The question here is which share of Ga replaced by Al sets the band gap of ZnGa4CdO8 (F-43m) to 3.195 eV, within 0.060 eV, and we answer it with LAK calculations in VASP 6.6.1. The calculations start from crystal structures relaxed with PBEsol. Calculations are possible at 0, 25, 50, 75 and 100 % and at no intermediate or further settings.

The first run, at 100 %, gives 4.148 eV. A first result above the target at the outermost setting leaves only one direction open. The search therefore turns to 50 % and finds 3.437 eV. The last two runs, joined by a straight line, point to about 33 %. At 25 %, the nearest available setting, the result is 3.161 eV. The result meets the target within the tolerance, and the search stops after three runs.